Our aim is a lattice parameter b of 3.538 Å for Co3Ni5 (P2/m), within 0.003 Å, by choosing the share of Ni replaced by Cu. We find the right setting through EAM calculations done with LAMMPS 22 Jul 2025. For this question, results are available only for 0, 20, 60, 80 and 100 %.

We begin at 60 %, which gives 3.572 Å.
This is too high, and a single run does not tell us which way to go, so we make a second run at 20 %. It gives 3.540 Å.
The result is within the tolerance of the target value, so no further runs are needed. In total the search took two runs.